## Search over biaxial strain in the (001) plane for a target mean nearest-neighbour distance of ZrO2 (Pca2_1)

Target: a mean nearest-neighbour distance of 2.0614 Å for ZrO2 (Pca2_1), within 0.0008 Å. Parameter: biaxial strain in the (001) plane. Method: PET-OMAD-S in UPET 0.3.1. Runs are limited to -1, -0.5, 0, +0.5 and +1 %.

At 0 %, the calculated value is 2.0652 Å. The last value is too high. Because stretching a crystal usually moves its atoms apart, the search moves to -1 %. The result there is 2.0570 Å.

A linear estimate from the last two points puts the target near -0.46 %. The run at -0.5 %, the closest available setting, gives 2.0610 Å. The result is within the tolerance, so no further runs are needed. Total: three runs.